### The Young's modulus of crystals that contain palladium and the search for a target value

A Young's modulus of 273.1 GPa is wanted, within 7.0 GPa. The candidates are 10 crystals that contain palladium. Each is calculated in turn, with PBEsol in VASP. For each candidate, volume per atom has already been calculated. The results are given in the table.

<table>
<tr><th>candidate</th><th>volume per atom (Å³)</th></tr>
<tr><td>Cr2Pd3Pt3 (Fmmm)</td><td>14.20</td></tr>
<tr><td>Rb2PdBr4 (P4/mmm)</td><td>36.33</td></tr>
<tr><td>CaPd (CsCl type)</td><td>20.91</td></tr>
<tr><td>MnPd2Sn (Heusler)</td><td>15.80</td></tr>
<tr><td>K2PdO2 (Immm)</td><td>16.90</td></tr>
<tr><td>TaPd (R-3m)</td><td>16.02</td></tr>
<tr><td>Sr2PdO3 (Immm)</td><td>14.81</td></tr>
<tr><td>Cs2Pd3S4 (Fmmm)</td><td>25.93</td></tr>
<tr><td>KNaPdH4 (I-4m2)</td><td>15.74</td></tr>
<tr><td>ZrPdSn (half-Heusler)</td><td>20.93</td></tr>
</table>

For crystals that contain palladium, earlier results indicate that a larger volume per atom mostly goes with a lower Young's modulus. The candidates are chosen with this in mind.

The first candidate is ZrPdSn. Its Young's modulus comes out as 160.3 GPa.

This is too low. So a crystal with a smaller volume per atom is taken next: Cr2Pd3Pt3, with 14.20 Å³. It gives 268.3 GPa.

This is the crystal that was looked for, and the search ends.